# Searching crystals that contain oxygen for a wanted longitudinal speed of sound

We looked for a crystal among 10 crystals that contain oxygen whose longitudinal speed of sound is 5.46 km/s, within 0.08 km/s, calculating one candidate at a time using rigid-ion Morse in LAMMPS 22 Jul 2025. Earlier calculations give the following values of volume per atom for the candidates.

```
candidate     structure  volume per atom (Å³)
BaCa3O4            C2/m                 15.18
SrCaO2             Pnma                 15.93
BaSrGe2O6        P4/mmm                 11.62
Sr3ZrTi2O9        P-3m1                 12.80
BaSr2Ti2SnO9       P3m1                 12.75
SrSc2TiO6          Imm2                 12.53
SrCaTi2O6        P4/mmm                 11.73
GeSnO4             Cmmm                 10.64
MgCoO2              R3m                 12.07
GeSn3O8             R-3                 10.53
```

Within crystals that contain oxygen, the volume per atom and the longitudinal speed of sound have mostly moved in opposite directions in earlier results: a larger volume per atom, a lower longitudinal speed of sound. That helps decide where to look.

Starting with BaSrGe2O6, the calculated longitudinal speed of sound is 7.02 km/s. The result lies above the target. We therefore moved to a larger volume per atom and tried BaCa3O4 (15.18 Å³), which gives 6.03 km/s. Above the target, so the search turns to a larger volume per atom. For SrCaO2, with a volume per atom of 15.93 Å³, the result is 5.48 km/s. That settles it. This crystal is the one looked for, after three runs in total.